Which of 14 crystals that contain indium has a formation energy of −1.3894 eV/atom, to within 0.0600 eV/atom? To find out, the formation energy is calculated for one candidate at a time with PBE in CP2K. Here are the candidates alongside their volume per atom, as found in earlier calculations.

| candidate | volume per atom (Å³) |
|---|---|
| Ga2InCuO4 (P-6m2) | 12.5 |
| GaIn3AsN3 (Amm2) | 18.0 |
| Li2YInO4 (I-4m2) | 12.2 |
| InSe (rock salt) | 26.1 |
| AlGaInAs3 (Cc) | 25.7 |
| In4As3P (Amm2) | 29.1 |
| Al2Ga5InP8 (Cm) | 21.7 |
| In3As2N (Imm2) | 24.6 |
| InBiO2 (P4mm) | 19.4 |
| Ga2InBAs4 (P3m1) | 22.8 |
| Sc3InN4 (C2/m) | 11.9 |
| AlIn2SbAs2 (P3m1) | 29.9 |
| Al2In3Sb4N (R3m) | 30.2 |
| Al3Ga2InSb6 (P1) | 31.2 |

Looking at earlier results for crystals that contain indium, a larger volume per atom generally comes with a higher formation energy. This trend, limited to crystals that contain indium, shapes the search.

First up is AlIn2SbAs2: its formation energy comes out at −0.2256 eV/atom. To bring the value down, the next choice has a smaller volume per atom: GaIn3AsN3, at 18.0 Å³, giving 0.0524 eV/atom. The result for GaIn3AsN3 is further from the target than before, against the rule of thumb, which means the volume per atom does not tell the whole story. The search goes on regardless. Since the value is above the target, a crystal with a smaller volume per atom comes next. Li2YInO4, whose volume per atom is 12.2 Å³, yields −2.2936 eV/atom. A straight line through the last two results puts the target at a volume per atom of about 14.4 Å³. The nearest of the remaining candidates is Ga2InCuO4, at 12.5 Å³, and it gives −1.3357 eV/atom. This crystal is the one the search set out to find.